The question was at which strain along [11-20] under uniaxial stress the band gap of LaAlO3 (R-3c) reached 3.64 eV, within 0.01 eV. We answered it with PBE calculations in CP2K. A prior relaxation with PBEsol supplied the crystal structures. The answer had to come from runs at 0, +0.75, +1.5 and +2.25 %. Those were the only settings allowed.

We started at 0 %. The result was 3.99 eV. The first run had used the setting at one end of the range. Its result was too high. Only settings on one side were left. The next was +1.5 %. It gave 3.67 eV. That moved toward the target, but too little. We went further, to +2.25 %. It gave 3.64 eV. The target was 3.64 eV, and this result fell within the tolerance. The search ended.